# A search among crystals that contain hafnium for a chosen volume per atom

The task is to identify, from 11 crystals that contain hafnium, a crystal whose volume per atom equals 21.06 Å³ within 0.30 Å³. I proceed candidate by candidate, calculating the volume per atom with HSE06 in the unnamed code. The table below gives the mean atomic mass of every candidate, which was known before the search began.

```
candidate         mean atomic mass (u)
Hf2C (CdI2 type)                 123.0
HfTaSi (P4/nmm)                  129.2
La2MgHfO6 (R-3)                   57.7
Hf3InN4 (Pm-3m)                   88.3
HfNiGe (P6_3mc)                  103.3
HfTi2VN4 (Pmm2)                   47.6
HfNb3N4 (I4/mmm)                  64.2
HfTiSi3Ge (C2)                    63.9
Hf2TiN (Cmmm)                    104.7
HfCdO3 (R-3)                      67.8
Hf5Se4 (I4/m)                    134.3
```

My choice is guided by earlier results for crystals that contain hafnium, in which those with a higher mean atomic mass mostly also show a larger volume per atom. For HfTi2VN4, the first candidate, I obtain 9.69 Å³. Too low. The next choice is therefore Hf5Se4, with a higher mean atomic mass of 134.3 u. Its result is 21.20 Å³. This is the crystal I was looking for, so the search ends here, after two runs.